Take 12 crystals of space group P-62m. We're looking for a maximum zone-centre phonon frequency without LO shift of 270 cm⁻¹, to within 20 cm⁻¹. We compute one candidate at a time, with PET-MAD-S 1.6 in UPET.

First, the mean nearest-neighbour distance of each candidate. These come from earlier calculations.

| candidate | mean nearest-neighbour distance (Å) |
|---|---|
| ScTa5 | 2.94 |
| Ca3Ag3AsP2 | 2.79 |
| V3Cu2TeS6 | 2.33 |
| Y3GeF5 | 2.32 |
| Y3SiF5 | 2.31 |
| NaSrSb | 3.25 |
| Y3CF5 | 2.29 |
| NbRuC | 2.34 |
| ScTi5 | 2.90 |
| Rb5NaSe3 | 3.15 |
| Ga2InAg3C3 | 2.08 |
| Ga2InHg3C3 | 2.16 |

For crystals of space group P-62m, a larger mean nearest-neighbour distance mostly goes with a lower maximum zone-centre phonon frequency without LO shift. That is what earlier results show. So it guides our choice. We start with Y3CF5. Its maximum zone-centre phonon frequency without LO shift comes out at 451 cm⁻¹. The value is too high, so we move to a larger mean nearest-neighbour distance. We take Ca3Ag3AsP2 (2.79 Å) and get 259 cm⁻¹. This crystal fits. The search ends here.